## Target density of Mg3Te2Se (Imm2) and the corresponding biaxial strain in the (010) plane

We require the biaxial strain in the (010) plane that brings the density of Mg3Te2Se (Imm2) to 3.776 g/cm³ (tolerance 0.006 g/cm³). Runs were made with GPAW 26.7.0 at the LDA level. Calculations can only be run at the following settings: 0, +0.75, +1.5 and +2.25 %.

A first calculation at 0 % yields 3.793 g/cm³.

The value so far is too high. Since stretching a crystal usually lowers its density, the next setting is +0.75 %, on the side this indicates. It gives 3.764 g/cm³.

The bracketing settings 0 % and +0.75 % are neighbours, and neither brings the result within tolerance of the target, which is 3.776 g/cm³. Of the two, +0.75 % is closer, at 3.764 g/cm³. A linear fit between them meets the target at approximately +0.44 %.